This section determines the biaxial strain in the (001) plane for which Ba2SnPbO6 (Fm-3m) has a mean nearest-neighbour distance of 2.282 Å, with a tolerance of 0.002 Å. The calculations were done with VASP 6.6.1 at the PBE level. Only the settings -2, -1, 0, +1 and +2 % can be run.

The first run, at +2 %, gives 2.288 Å. Given that the present value is too high and that stretching a crystal usually moves its atoms apart, the appropriate next setting is +1 %. It gives 2.283 Å. The deviation from the target is within the tolerance, which ends the search.